Tuning the volume per atom of TaVC2 (P-6m2) by strain along [0001] under uniaxial stress

We want the strain along [0001] under uniaxial stress at which TaVC2 (P-6m2) has a volume per atom of 9.75 Å³, to within 0.01 Å³. To find it we run LDA in VASP 6.6.1 at several settings. Runs are possible only at -1, 0, +1 and +2 %.

At -1 % the result is 9.67 Å³.

The current result is too low. It helps to recall that stretching a crystal usually gives it more volume. Following that, we moved to +1 %, with a result of 9.75 Å³.

9.75 Å³ at +1 % meets the target of 9.75 Å³, so we stop here after two runs.